The question here is which of 11 crystals that contain boron has a formation energy of −0.548 eV/atom, within 0.040 eV/atom. The formation energy was calculated with MACE-MPA-0 in MACE, for one candidate at a time. For each candidate, the mean nearest-neighbour distance is already known from earlier calculations, as listed below.

| candidate | structure | mean nearest-neighbour distance (Å) |
|---|---|---|
| FePdB2 | Imma | 2.021 |
| TiB2 | I4_1/amd | 1.944 |
| CoNi3B2 | Fmm2 | 2.122 |
| AlGa2BSb4 | Pm | 2.496 |
| MoB | Cmcm | 2.086 |
| InB5N6 | Cm | 1.558 |
| AlGa2BP4 | Cm | 2.201 |
| CeB6 | Pm-3m | 1.833 |
| CeGa3B3 | R3m | 1.988 |
| InB4Sb4P | I-4 | 2.203 |
| Zr2InB | P6_3/mmc | 2.572 |

Among crystals that contain boron, a larger mean nearest-neighbour distance mostly goes with a higher formation energy, according to earlier results. This guides which candidate to try next.

A first calculation for CeGa3B3 gives 0.144 eV/atom.

The value lies above the target. A crystal with a smaller mean nearest-neighbour distance is therefore next: InB5N6, whose mean nearest-neighbour distance is 1.558 Å. It gives −0.742 eV/atom.

Since the result is too low, we moved to a larger mean nearest-neighbour distance and calculated CeB6 (1.833 Å), obtaining −0.530 eV/atom.

The search is complete: this is the crystal being looked for.